Using r2SCAN in VASP 6.6.1, we calculate the band gap of 11 crystals that contain mercury in sequence until one reaches 1.21 eV within 0.05 eV.

Earlier calculations give the mean nearest-neighbour distance of each candidate:

| candidate | mean nearest-neighbour distance (Å) |
|---|---|
| HfCuAgHgS4 (I-4) | 2.38 |
| In8CdHgSb8Se2 (Cm) | 2.77 |
| Zn3HgSe4 (Cm) | 2.48 |
| Zn4HgTe5 (R3m) | 2.66 |
| Hg5TeSe4 (I-4m2) | 2.70 |
| MgCdHgS3 (P3m1) | 2.50 |
| HgSnSe2 (R-3m) | 2.93 |
| CdHgTeSe (I-4m2) | 2.72 |
| ZnHg5Te6 (P31m) | 2.77 |
| HgPb5S6 (P-6m2) | 2.80 |
| Mg3HgO4 (Cmmm) | 2.14 |

Earlier results for crystals that contain mercury show that a larger mean nearest-neighbour distance mostly goes with a smaller band gap, which guides the choice of candidates.

Starting with HgPb5S6, we obtain a band gap of 0.42 eV.

This is too low, so a crystal with a smaller mean nearest-neighbour distance follows: Zn3HgSe4, with 2.48 Å. It gives 0.97 eV.

From a straight line through the latest two points, the target corresponds to a mean nearest-neighbour distance of about 2.34 Å. We calculate HfCuAgHgS4 (2.38 Å), the closest match, and obtain 0.76 eV.

HfCuAgHgS4 departs from the rule of thumb, as its result lies further from the target. Factors beyond mean nearest-neighbour distance play a role. Since the value lies below the target, we choose Mg3HgO4, a crystal with a smaller mean nearest-neighbour distance (2.14 Å). It returns 1.21 eV.

No further candidates need to be examined, since this crystal meets the tolerance.